The question here is at which biaxial strain in the (0001) plane the minimum direct gap of Ge3Sn3N8 (P-6) reaches 0.707 eV, to within 0.020 eV. We answer it with LDA calculations in GPAW 26.7.0. The structures themselves come from an earlier relaxation with PBE, not from the method used for the properties. Keep in mind that the search is limited to the settings -2.4, -1.2, 0 and +1.2 %, because runs can only be carried out at these.

A first run at 0 % returns 0.499 eV.

The result lies below the target, but from a single run the right direction is unknown. A run at -2.4 % gives 0.718 eV.

The value is within the tolerance, which completes the search after two runs.

Interpolated between the runs we have, a value of exactly 0.707 eV lies at about -2.28 %.